The question here is at which biaxial strain in the (001) plane the minimum direct gap of Mg2CdHgTe4 (Cm) reaches 1.693 eV, within 0.010 eV. We answer it with HSE06@PBE calculations in GPAW. We started from structures that had been relaxed with PBEsol. Only the following settings are available for runs: -1.5, -0.75, 0, +0.75 and +1.5 %.

The first run, at -0.75 %, gives 1.788 eV.

We are above the target, but one run does not give us a slope. At +0.75 %, the next run gives 1.735 eV.

From the last two runs, a linear estimate lands at about +1.94 %. The closest setting we have is +1.5 %. There the value is 1.665 eV.

The closest result is 1.665 eV, from +1.5 %, but it is still outside the tolerance. The target 1.693 eV lies between the results for the neighbouring settings +0.75 % and +1.5 %, and a linear estimate places it at about +1.20 %.